A crystal with a maximum gap near the Fermi level of 0.78 eV within 0.07 eV is sought among 14 point defects in crystals that contain aluminium. The calculations, performed one candidate at a time, employ PBEsol in Quantum ESPRESSO. The following table gives the distance to the site's neighbours of the candidates, taken from previous calculations.

| candidate | crystal structure | defect | mean distance to neighbours (Å) |
|---|---|---|---|
| Al4Bi2O9 | Pbam | F-doped, cell of 30 atoms | 1.8628 |
| AlAgO2 | P6_3/mmc | S-doped, cell of 32 atoms | 2.2451 |
| AlN | zinc blende | P-doped, cell of 54 atoms | 2.1752 |
| GaAlN2 | Pmn2_1 | Cd-doped, cell of 32 atoms | 2.1719 |
| ScAl3N4 | P3m1 | Cd-doped, cell of 32 atoms | 2.1795 |
| TaAlO4 | P2/c | Mo-doped, cell of 24 atoms | 1.9742 |
| AlGaAsP | P3m1 | S-doped, cell of 36 atoms | 2.4376 |
| Ga3AlN4 | P3m1 | Ge-doped, cell of 32 atoms | 1.9517 |
| V2AlAuO7 | C2 | W-doped, cell of 33 atoms | 1.8143 |
| MgAl2C2 | P-3m1 | 8.33% P | 2.3624 |
| ScAlGa2N4 | P-42m | Sn-doped, cell of 32 atoms | 2.1113 |
| NaAlH2CO5 | Imma | P-doped, cell of 40 atoms | 1.7364 |
| Al5In3Sb8 | Pm | Te-doped, cell of 32 atoms | 2.8039 |
| Sc3AlIn2N6 | Cm | 8.33% O | 2.3023 |

The choice of the next candidate is informed by earlier results for point defects in crystals that contain aluminium, in which the maximum gap near the Fermi level tends to be smaller where the distance to the site's neighbours is larger.

The first candidate is Mo-doped TaAlO4, with a calculated maximum gap near the Fermi level of 2.24 eV. This result is too high, so a crystal with a larger distance to the site's neighbours is chosen next: S-doped AlGaAsP, with a distance to the site's neighbours of 2.4376 Å. It gives 1.15 eV. The value lies above the target. The next candidate, Te-doped Al5In3Sb8, has a larger distance to the site's neighbours of 2.8039 Å and gives 0.26 eV. Based on the results obtained so far and the rule guiding the search, the desired crystal would be expected to have a distance to the site's neighbours between 2.4376 Å and 2.8039 Å. None of the remaining candidates falls within this interval, so the search concludes without a match after three runs. The closest result was that of S-doped AlGaAsP, at 1.15 eV.